For 9 crystals of four elements, a Young's modulus of 21.3 GPa is sought, within 2.0 GPa. One candidate at a time is calculated, using PET-OMAD-S in UPET. Earlier calculations give the following values of mean nearest-neighbour distance for the candidates.

```
candidate	structure	mean nearest-neighbour distance (Å)
Ge4PbTe2Se3	R3m	2.8115
TiNbMo2Si8	Pm	2.5346
SrW2PbO8	I-4	1.9259
Cd6TeSe3S2	Cm	2.5838
Zn6Te3SeS2	P-4m2	2.4533
LiZn2InSe4	I-42m	2.4743
MgAl2Se2S2	I4_1md	2.4600
Li3GaPbTe4	P-43m	2.7695
Al3Ga2Sb2As3	Cm	2.4959
```

Earlier results for crystals of four elements show that those with a larger mean nearest-neighbour distance mostly have a lower Young's modulus. This is used to guide the choice.

1. The first candidate is TiNbMo2Si8. Its Young's modulus comes out as 219.4 GPa.
2. The result is too high. A larger mean nearest-neighbour distance is therefore sought. Li3GaPbTe4 is chosen (2.7695 Å), and it gives 20.4 GPa.

This is the crystal that was looked for, and the search ends.